## Determination of the biaxial strain in the (001) plane required for a target density in Fe (bcc)

The biaxial strain in the (001) plane at which the density of Fe (bcc) reaches 8.41 g/cm³, within 0.02 g/cm³, was determined from PBE calculations performed with VASP. The available settings are restricted to -3, -1.5, 0, +1.5 and +3 %.

The first calculation, performed at 0 %, yielded 8.19 g/cm³.

The value obtained so far was too low. Since stretching a crystal usually lowers its density, the search moved to -3 %, which gave 8.40 g/cm³.

The target of 8.41 g/cm³ is thus met within the tolerance, and the search was concluded after two runs.